This search varies the biaxial strain in the (001) plane for TiTaSiGe (Pmmm) until its in-plane stress comes within 0.30 GPa of −1.71 GPa. Each run uses MACE-MPA-0 in MACE. Runs are possible only at -2, -1, +1 and +2 %.

The first run, at +2 %, gives 2.93 GPa. The current result is too high. It is known that more stretching needs more tensile stress. This points to −1 %, which gives −1.68 GPa. That is within the tolerance. The search ends after two runs.